# Dependence of the band gap of K2TaNbO6 (P4mm) on biaxial strain in the (001) plane

We determine the biaxial strain in the (001) plane at which the band gap of K2TaNbO6 (P4mm) reaches 1.51 eV, within 0.01 eV, using PBE calculations in VASP 6.6.1. Calculations are available only at -1.6, -0.8, 0, +0.8 and +1.6 %.

We begin at 0 %, which gives 1.58 eV. With the value too high and only one point available, the direction is unclear. A second run at +1.6 % gives 1.50 eV. This result lies within the tolerance, which ends the search after two runs.